Search among crystals of space group C2 for a specified effective electron mass

For a set of 9 crystals of space group C2, a candidate with an effective electron mass of 0.540 mₑ, within 0.020 mₑ, was sought. The calculations were performed with VASP 6.6.1 and PBE, one candidate at a time.

Values of the band gap are available from earlier calculations for all candidates and are collected in the following table.

\begin{tabular}{lr}
\hline
candidate & band gap (eV) \\
\hline
Al2Ga2Sb3As & 0.309 \\
Si2CO6 & 6.099 \\
Si3SnS8 & 2.272 \\
MgSc4HfIn2O12 & 2.697 \\
YSc2Ga2InN6 & 1.701 \\
Si2Se3S & 2.463 \\
Lu2Y2SO5 & 3.545 \\
Ag6TeSCl2 & 0.498 \\
SiGe7Sn2C10 & 1.422 \\
\hline
\end{tabular}

For crystals of space group C2, earlier results indicate that the effective electron mass is mostly larger when the band gap is larger. This relation was applied in selecting the candidates. For YSc2Ga2InN6, the first candidate, the effective electron mass was calculated as 0.213 mₑ. As the value was too low, Lu2Y2SO5 was taken next because of its larger band gap of 3.545 eV. A value of 0.397 mₑ was obtained. This result is too low, so a crystal with a larger band gap was chosen next: Si2CO6, whose band gap is 6.099 eV. It gave 0.531 mₑ. Since this result lies within the tolerance, the search was concluded with this crystal.